Target volume per atom of SnPbTeC (R3m) via control of strain along [11-20] under uniaxial stress

The question is at which strain along [11-20] under uniaxial stress the volume per atom of SnPbTeC (R3m) equals 25.241 Å³, to within 0.020 Å³. It is answered by rev-vdW-DF2 calculations carried out in VASP 6.6.1. Runs are available only at the following settings: 0, +1, +2 and +3 %.

Run 1, at +1 %: 25.185 Å³.

The current result is too low. It is known that stretching a crystal usually gives it more volume. Accordingly, +2 % is chosen next. Result: 25.273 Å³.

Since the target of 25.241 Å³ lies between the results for the adjacent settings +1 % and +2 %, and neither is within the tolerance, the search stops here. Best result: +2 %, with 25.273 Å³. The straight line joining both results crosses the target at roughly +1.6 %.